Problem: which of 11 films with (110) faces has an ionisation energy of 4.514 eV, within 0.100 eV? We calculate the ionisation energy one candidate at a time, with PBE in VASP. We already know the band gap for every candidate from earlier calculations. They are collected in the following table.

```
candidate       crystal structure                     film  band gap (eV)
SnSiO4(110)              I4_1/amd                    7.0 Å           1.68
BN(110)               zinc blende                    7.7 Å           2.44
BaSe(110)               rock salt                   18.9 Å           1.67
Cd5Te3Se2(110)                  –  12 Å, Se at the surface           0.98
Si(110)                      Ia-3          9.4 Å, H-capped           0.52
Na2Se(110)           antifluorite                   19.3 Å           1.91
LiZnN(110)                      –  10 Å, Li at the surface           0.54
LiInTe2(110)                I-42d                    4.6 Å           1.69
Li2Se(110)           antifluorite                   12.8 Å           3.17
Ga2Ag2S3O(110)                  –    8 Å, O at the surface           1.09
MgCO3(110)                   Pnma                    7.0 Å           3.75
```

Among films with (110) faces, a larger band gap mostly goes with a higher ionisation energy. This is known from earlier results. It helps us choose the next candidate. We start with Cd5Te3Se2(110). The calculation gives 5.410 eV. We are above the target. We therefore move to a smaller band gap. The candidate Si(110) has 0.52 eV and gives 4.526 eV. This is within the tolerance. So this crystal is the one we were looking for.